# Crystals of two elements: locating a crystal by its maximum zone-centre phonon frequency without LO shift

Target: maximum zone-centre phonon frequency without LO shift equal to 407.6 cm⁻¹ within 30.0 cm⁻¹, among 14 crystals of two elements. Method rSCAN, code GPAW, one candidate per run. For reference, here is the volume per atom of every candidate, taken from earlier calculations:

```
candidate           volume per atom (Å³)
InN (zinc blende)                  15.52
SrSe (rock salt)                   30.79
AlPd (CsCl type)                   14.25
Si3Ge5 (P-43m)                     21.74
BAs (zinc blende)                  13.68
TaC (rock salt)                    11.07
InAs (wurtzite)                    28.35
AlSb (zinc blende)                 29.35
BaS (rock salt)                    33.30
GePb (zinc blende)                 31.87
SiC (zinc blende)                  10.33
Si3C5 (P-43m)                       9.16
NaBr (rock salt)                   26.26
InP (zinc blende)                  25.58
```

Earlier results for crystals of two elements show that those with a larger volume per atom mostly have a lower maximum zone-centre phonon frequency without LO shift. That guides the choice here. First candidate: Si3C5, with a maximum zone-centre phonon frequency without LO shift of 916.9 cm⁻¹. That is above target. Next is NaBr, with a larger volume per atom of 26.26 Å³. Result: 141.6 cm⁻¹. Fitting a line through the last two results gives a volume per atom of roughly 20.39 Å³. Of the remaining crystals, Si3Ge5 comes closest with 21.74 Å³, and gives 411.4 cm⁻¹. That is close enough to 407.6 cm⁻¹ to be within the tolerance, so this crystal is the one sought.